# Which of the crystals of space group P4/mmm that contain oxygen has the wanted Young's modulus?

In this exercise, the Young's modulus of 9 crystals of space group P4/mmm that contain oxygen is calculated one at a time with PET-MAD-S 1.6 in UPET until one comes within 5.0 GPa of 311.5 GPa. The table below lists the mean nearest-neighbour distance of every candidate, taken from earlier calculations.

```json
[
  {"candidate": "Ni2SO", "mean nearest-neighbour distance (Å)": 2.186},
  {"candidate": "IrWO6", "mean nearest-neighbour distance (Å)": 1.882},
  {"candidate": "Ba2HfNbO6", "mean nearest-neighbour distance (Å)": 2.229},
  {"candidate": "CrWO6", "mean nearest-neighbour distance (Å)": 1.830},
  {"candidate": "K2TaSbO6", "mean nearest-neighbour distance (Å)": 2.153},
  {"candidate": "Sr2VAlO6", "mean nearest-neighbour distance (Å)": 2.019},
  {"candidate": "MgCdO2", "mean nearest-neighbour distance (Å)": 2.255},
  {"candidate": "K2TaBiO6", "mean nearest-neighbour distance (Å)": 2.182},
  {"candidate": "Ba2ZrSnO6", "mean nearest-neighbour distance (Å)": 2.246}
]
```

The choice is guided by earlier results for crystals of space group P4/mmm that contain oxygen, where a lower Young's modulus is mostly found together with a larger mean nearest-neighbour distance.

1. Starting with Ba2ZrSnO6, the result is 248.9 GPa.
2. Since the result is too low, we pick a crystal with a smaller mean nearest-neighbour distance, namely Sr2VAlO6 (2.019 Å), and get 302.2 GPa.
3. The result is too low, so the search moves to a smaller mean nearest-neighbour distance. For IrWO6, with 1.882 Å, the value is 301.2 GPa.
4. Moving to IrWO6 took the value away from the target. Since mean nearest-neighbour distance does not tell the whole story, the search continues. With the value below the target, CrWO6 is chosen for its smaller mean nearest-neighbour distance of 1.830 Å. It yields 314.0 GPa.

This crystal matches the target of 311.5 GPa within the tolerance, so it is the one we were looking for.